We want to find the pressure at which BaSrTi2O6 (Amm2) has a volume per atom of 11.77 Å³, to within 0.03 Å³. The calculations use PET-OMAD-S in UPET 0.3.1. Calculations can be done at 0, 2, 4, 6 and 8 GPa and at no other settings.

At 0 GPa, the first result is 12.26 Å³.
So far the result is too high. We know that pressure lowers the volume per atom. That points us to 4 GPa, and this run gives 11.91 Å³.
A linear estimate from the last two points puts the target near 5.6 GPa, so we run at 6 GPa, the closest setting, and get 11.77 Å³.
This is within the tolerance, and no further runs are needed.